**Tuning the maximum atomic spin moment of MnCoAs (P4/nmm) by biaxial strain in the (001) plane**

Which biaxial strain in the (001) plane gives MnCoAs (P4/nmm) a maximum atomic spin moment of 2.86 μB, to within 0.01 μB? Calculations with PBEsol in Quantum ESPRESSO are used to find out. Consider only -1, 0, +1 and +2 %, since runs at any other setting are not possible here.

At 0 %, the calculation yields 2.92 μB.

The value is above the target, and a single point gives no direction. We therefore try +2 %, which gives 3.02 μB.

Drawing a straight line through the last two results puts the target near -1.2 %. The closest setting available is -1 %. It gives 2.86 μB.

The tolerance is satisfied, and the search is complete.